# Searching crystals of four elements for a given mean nearest-neighbour distance

Target: a mean nearest-neighbour distance of 1.89 Å, within 0.02 Å. Candidates: 14 crystals of four elements. Method: PBE in the unnamed plane-wave code, one calculation at a time. The table gives the mean atomic mass, known for all candidates.

| candidate | mean atomic mass (u) |
|---|---|
| FeCoNiPd (R3m) | 69.97 |
| Ca3CdCu2O6 (P2/m) | 37.98 |
| Mg2Cd4Se5S (P3m1) | 77.10 |
| KGdIr2Se6 (P4/mmm) | 105.46 |
| SrCa2Pd3O6 (Cmmm) | 48.59 |
| LiLa2MgAg4 (P4/mmm) | 92.57 |
| YNbSe2O2 (P-4m2) | 61.96 |
| LaScAl2O6 (P2_1/c) | 33.38 |
| MgAu2SiS4 (Pmn2_1) | 71.82 |
| Ba2TaBiO6 (Pmm2) | 76.06 |
| Ba2NbPbO6 (Amm2) | 67.08 |
| Nb3CoPd2Ge3 (Amm2) | 85.38 |
| Zn3CdTe2Se2 (Fmm2) | 90.21 |
| Na2CaIN (P4/mmm) | 45.39 |

For crystals of four elements, a higher mean atomic mass mostly goes with a larger mean nearest-neighbour distance. We use this to pick the next candidate.

Start with KGdIr2Se6. Result: 2.66 Å.

Since the result is too high, the next candidate has a lower mean atomic mass. This is YNbSe2O2, with 61.96 u. Its result: 2.38 Å.

Too high. Next comes a crystal with a lower mean atomic mass, LaScAl2O6 (33.38 u). Result: 1.88 Å.

This crystal matches the target 1.89 Å. The search stops after three runs.